Searching crystals that contain bismuth for a target formation energy

This search asks which of 11 crystals that contain bismuth has a formation energy of -0.58 eV/atom to within 0.10 eV/atom. Candidates are calculated one by one with MACE-MPA-0, using MACE.

The table below lists the volume per atom of each candidate, taken from earlier calculations.

| candidate | structure | volume per atom (Å³) |
|---|---|---|
| CaBi2O6 | Pmn2_1 | 15.1 |
| Bi2Se3 | Pnma | 30.1 |
| K3In3Bi2 | P-6m2 | 38.4 |
| Li2BiPO6 | R3 | 10.8 |
| Al2Ga2Bi2S9 | Pbam | 23.6 |
| PbBiO2 | P6_3/mmc | 20.3 |
| Ba2NbBiO6 | Fm-3m | 16.6 |
| GaBi | R-3m | 27.3 |
| TaSn2BiO6 | Fm-3m | 15.7 |
| Mn3Cr3Bi2 | P-6m2 | 16.7 |
| KLaHfBiO6 | F-43m | 15.2 |

The choice is guided by a trend seen in earlier results for crystals that contain bismuth: a larger volume per atom mostly means a higher formation energy.

Our first choice is Bi2Se3, with a result of -0.39 eV/atom. This is too high, so we go to a crystal with a smaller volume per atom: GaBi, whose volume per atom is 27.3 Å³. It gives 0.13 eV/atom. With GaBi, we moved away from the target, which the rule of thumb did not predict. The volume per atom alone does not decide the outcome. The search continues. We need a lower value, so we choose PbBiO2 with its smaller volume per atom of 20.3 Å³. It gives -0.96 eV/atom. From the last two results, a linear estimate suggests a volume per atom of about 22.7 Å³. We take Al2Ga2Bi2S9, the nearest remaining crystal at 23.6 Å³, and get -0.60 eV/atom. This crystal meets the target of -0.58 eV/atom, so the search stops after four runs.